Among 11 crystals that contain arsenic, I looked for one with a band gap of 1.691 eV to within 0.070 eV. The calculations were done with SCAN in VASP 6.6.1, one candidate at a time. The relaxation of the structures was done separately, with r2SCAN, before these calculations. The mean atomic mass of each candidate is already known and is listed below.

| candidate | mean atomic mass (u) |
|---|---|
| Ga4In3Sb2As5 (R3m) | 88.7 |
| Ag6AsPSe8 (Pm) | 86.6 |
| Al2In4SbAs5 (Cm) | 84.1 |
| NaZn4As3 (P4/mmm) | 63.7 |
| Nb2AsP (Cc) | 72.9 |
| WAs2 (C2/m) | 111.2 |
| Zn2Ge2AsP3 (C2) | 55.5 |
| Al5As3P2 (I-4m2) | 42.2 |
| Au2As2P (C2/m) | 115.0 |
| Rb2KAsClF5 (I4mm) | 41.5 |
| CaCuAs (P4/nmm) | 59.5 |

Among crystals that contain arsenic, a higher mean atomic mass has mostly gone with a smaller band gap in earlier results. That helped decide which candidate to try. The first calculation, for Zn2Ge2AsP3, gave 1.292 eV. That is too low, so the next candidate has a lower mean atomic mass: Al5As3P2, with 42.2 u. It gave 1.727 eV. That matches the target of 1.691 eV within the tolerance, so this is the crystal I was looking for. It took two runs to find it.